Here is the question. At which pressure does the density of Co3Rh2 (Fmmm) reach 10.901 g/cm³, within 0.020 g/cm³? We answer it with PBEsol calculations in VASP. The catch is that runs exist for 0, 2.5, 5 and 10 GPa and for nothing in between.

The search begins at 0 GPa, which gives 10.480 g/cm³. Right now we are too low. From physics, pressure raises the density. So the next run should use 5 GPa. That run gives 10.692 g/cm³. The last two runs define a straight line. That line reaches the target around 9.9 GPa. So we go to 10 GPa, which gives 10.889 g/cm³. This meets the target 10.901 g/cm³ within the tolerance. No more runs are needed.

The table below lists every run described so far. They appear in the order in which they were done.

| pressure (GPa) | density (g/cm³) |
|---|---|
| 0 | 10.480 |
| 5 | 10.692 |
| 10 | 10.889 |